The question is at which strain along [0001] under uniaxial stress the minimum direct gap of MgZn3Se2S2 (P3m1) reaches 1.39 eV, within 0.01 eV. Calculations with WC in Quantum ESPRESSO answer it. The crystal structures had been relaxed beforehand with PBE. Calculations are available only at -2.25, -1.5, -0.75 and 0 %.

The search starts at 0 %, which gives 1.28 eV. The first run, at the extreme end of the available settings, gives a value below the target, so only the settings on one side remain. The next is -0.75 %, which gives 1.32 eV.

Drawn through the last two runs, a straight line meets the target at about -2.06 %. The next run is at -2.25 %, the nearest setting, and gives 1.39 eV. The result meets the target of 1.39 eV within the tolerance, so the search stops here.

The table below summarizes every run, arranged in the sequence in which it was performed.

| strain (%) | minimum direct gap (eV) |
|---|---|
| 0 | 1.28 |
| -0.75 | 1.32 |
| -2.25 | 1.39 |